# Finding the pressure that gives SiC (wurtzite) a wanted minimum direct gap

The task is to find the pressure at which the minimum direct gap of SiC (wurtzite) reaches 3.985 eV, within 0.007 eV. We answer it with LDA calculations in Elk 10.4.9. All structures had been relaxed with PBEsol before the properties were calculated with a different method. Here the available settings are 0, 5, 10, 15 and 20 GPa, and results exist for no others.

At 0 GPa, the first run gives a value of 3.870 eV.
We started at one end of the available settings, and the value there is too low. Only the settings on the opposite side can help, so the next run uses 10 GPa and yields 3.950 eV.
A straight line through the last two runs reaches the target at about 14.4 GPa. The nearest available setting is 15 GPa, which gives 3.986 eV.
This meets the target of 3.985 eV within the tolerance, which ends the search.